To find out which biaxial strain in the (110) plane brought the volume per atom of BN (zinc blende) to 5.71 Å³ (within 0.02 Å³), I did a series of calculations in UPET with PET-MAD-S 1.6. The calculations could only be run at -3, -2, -1 and 0 %.

Starting at 0 %, I got 5.86 Å³. With the result too high, I used the fact that stretching a crystal usually gives it more volume to pick the side of the next step. -1 % gave 5.75 Å³. Right direction, not far enough. The next run, further along at -3 %, gave 5.55 Å³. The target lay between the results at -3 % and -1 %, so the next run was at -2 %, between the two. It gave 5.65 Å³. I stopped once it was clear that no setting would work. -2 % and -1 % are neighbours, and their results enclosed 5.71 Å³, but neither came within the tolerance. A straight line through the two results crosses the target at about -1.4 %. The closest actual result was 5.75 Å³, for -1 %.